The goal is a mean nearest-neighbour distance of 2.4519 Å for MgS (P6_3mc), within 0.0010 Å. We vary the biaxial strain in the (0001) plane and calculate with PBEsol in the unnamed code. Calculations are available only at -2, -1, 0, +1 and +2 %.

Run one uses 0 % and gives 2.4462 Å. The value so far is too low. Since stretching a crystal usually moves its atoms apart, the next run uses +1 %. It gives 2.4516 Å. The target is reached at +1 %, with 2.4516 Å. In total, we made two runs.